Among 9 crystals of space group P-3m1, we calculate the electronic permittivity of one candidate at a time with PBEsol in VASP 6.6.1, looking for one within 0.200 of 3.266.

We can start from earlier results, which give the following values of band gap for the candidates.

```
candidate	band gap (eV)
Ce2ZrO6	1.9
Ca2MgO3	3.9
Sc2Al3InN6	1.1
K3NaS2O8	5.5
Cs3P2Cl9	2.0
Rb2BaMgP2O8	5.2
RbAu3Se2	1.1
ScGaCu2O4	1.0
Sc2O3	3.4
```

Previous results give us a rule of thumb for crystals of space group P-3m1. When their band gap is larger, their electronic permittivity is mostly lower, and this guides the choice.

First up is K3NaS2O8, and its electronic permittivity is 2.371. That falls short of the target, which points to a smaller band gap. The choice is Ca2MgO3, with a band gap of 3.9 eV, and it comes out at 3.748. That is too high, so the next pick has a larger band gap: Rb2BaMgP2O8, at 5.2 eV. It gives 3.003. So the search closes without a find. To reach the target of 3.266, the guiding rule and the numbers gathered so far call for a band gap between 3.9 eV and 5.2 eV. None of the candidates left to try sits there, and the nearest value we saw was 3.003, for Rb2BaMgP2O8.